### Search over biaxial strain in the (0001) plane for a chosen volume per atom of SnPbSeS (R3m)

For SnPbSeS (R3m), the biaxial strain in the (0001) plane that gives a volume per atom of 27.06 Å³, within 0.04 Å³, is sought with PBE+SOC calculations in VASP 6.6.1. Only the settings -1.6, -0.8, 0, +0.8 and +1.6 % are available for runs.

At 0 %, the result is 27.27 Å³.

So far the result is too high, and stretching a crystal usually gives it more volume. The search therefore moves to -0.8 %: 27.08 Å³. The result lies within tolerance, and the search is complete after two runs.